**Setting the film height of In6Te2Se3S (single layer) with the share of In replaced by Ga: a worked example**

Here is our question. At which share of In replaced by Ga does the film height of In6Te2Se3S (single layer) reach 5.548 Å, within 0.030 Å? We answer it with PBEsol calculations in the unnamed plane-wave code. Only the following settings can be chosen for a run: 0, 16.7, 66.7, 83.3 and 100 %.

At 16.7 %, the first calculation yields 5.434 Å. This value is too low. One run does not tell us which way to go. So we make a second run at 83.3 %, which gives 5.059 Å. The result moved in the wrong direction. The next run is on the other side, at 0 %. It gives 5.529 Å. This is within the tolerance. So the search stops here.

Here are all the runs from this text, one per row, in the order they were made.

| share replaced (%) | height (Å) |
|---|---|
| 16.7 | 5.434 |
| 83.3 | 5.059 |
| 0 | 5.529 |